The question is which of 13 crystals of four elements has a band gap of 2.9 eV, within 0.2 eV. The band gap is calculated for one candidate at a time with HSE06@PBE in GPAW. The structures used here are those obtained earlier by relaxation with PBEsol. The following table lists the candidates together with the mean atomic mass of each, already known.

```
candidate,structure,mean atomic mass (u)
CsRbGe2Cl6,P4/mmm,57.63
MgGaInO4,R3m,38.98
CaZn2SeS2,Imm2,52.32
AlGaInAs3,Cm,72.72
MgPb2TeSe2,P-3m1,120.71
In2GeSnO7,Cm,48.45
KLiI2O8,R-3m,35.65
Ag6AsPS6,R3,67.53
Hf2ZnCdO6,R3,63.08
Al4InBN6,P3m1,26.47
KNbWO6,Imma,45.76
Sr4ZrHf3O12,P4/m,58.46
ZnCdTeSe,Cm,96.09
```

Within crystals of four elements, those with a higher mean atomic mass have in earlier results mostly shown a smaller band gap. The next candidate is chosen with this in mind. The first candidate is Ag6AsPS6, whose band gap comes out as 1.8 eV. The value lies below the target. Choosing a lower mean atomic mass, the next candidate is CaZn2SeS2 at 52.32 u, giving 2.9 eV. Since this crystal matches the target of 2.9 eV, the search concludes with it.